Matching a wanted maximum zone-centre phonon frequency without LO shift within crystals of space group Cm

Target: maximum zone-centre phonon frequency without LO shift of 694.0 cm⁻¹ ± 20.0 cm⁻¹ among 10 crystals of space group Cm. Candidates are calculated one by one with PET-MAD-S 1.6 in UPET. Known mean nearest-neighbour distances of the candidates, from earlier calculations:

| candidate | mean nearest-neighbour distance (Å) |
|---|---|
| ScIn5N6 | 2.14 |
| Ga4SbAsP2 | 2.41 |
| Si4GeC5 | 1.89 |
| YGaN2 | 2.01 |
| Al3Ga3P2N4 | 1.99 |
| GaInSbN | 2.02 |
| AlGa2In3Sb6 | 2.71 |
| ZrTa2Nb3N6 | 2.19 |
| AlIn5As2P4 | 2.51 |
| Ge5C7 | 1.76 |

The choice of candidates follows a trend seen earlier for crystals of space group Cm. Those with a larger mean nearest-neighbour distance mostly have a lower maximum zone-centre phonon frequency without LO shift.

First candidate: GaInSbN, maximum zone-centre phonon frequency without LO shift 559.3 cm⁻¹. To bring the value up, Ge5C7 is chosen for its smaller mean nearest-neighbour distance (1.76 Å). Result: 1122.6 cm⁻¹. From the last two results on a straight line, the target lies at about 1.96 Å in mean nearest-neighbour distance. The run on Al3Ga3P2N4 (1.99 Å) gives 732.0 cm⁻¹. A straight line through the last two results puts the target at a mean nearest-neighbour distance of about 2.01 Å. Nearest remaining: YGaN2 (2.01 Å), which gives 697.4 cm⁻¹. This crystal is the one that was looked for, and the search ends.